## Search over share of Pb replaced by Sn for a target volume per atom in FePdPb4 (I422)

This section describes a search for the share of Pb replaced by Sn that brings the volume per atom of FePdPb4 (I422) to 21.548 Å³, within a tolerance of 0.100 Å³. All runs used PBEsol in the unnamed plane-wave code. Runs could be performed only at 0, 25, 50, 75 and 100 %.

We started at 0 %, which gives 22.283 Å³. Because the first run was made at an extreme setting and its value came out too high, the search can move in one direction only. With 25 %, the result is 21.612 Å³. With this, the target of 21.548 Å³ is met within the tolerance, and the search is finished after two runs.